For MoS2 (R3m) I wanted the pressure at which the band gap reaches 0.799 eV, within 0.020 eV. I searched for it with G0W0@PBE calculations in VASP 6.6.1. Before these calculations, the crystal structures were relaxed with PBE+D3(BJ). The available settings are 0, 2, 4 and 6 GPa. No runs are possible between or beyond these values.

The search began at 0 GPa, with a result of 1.208 eV. The first run, made at the limit of the available settings, produced a value that was too high. All remaining candidates therefore lay on one side of it, and of these I took 2 GPa, which gave 1.040 eV. The last two runs put the target at about 4.9 GPa on a straight line. At 4 GPa, the nearest available setting, I got 0.916 eV. Following a straight line through the last two runs leads to about 5.9 GPa. The nearest available setting, 6 GPa, gave 0.808 eV. Since this lies within the tolerance, no further runs were needed. The search took four runs in total.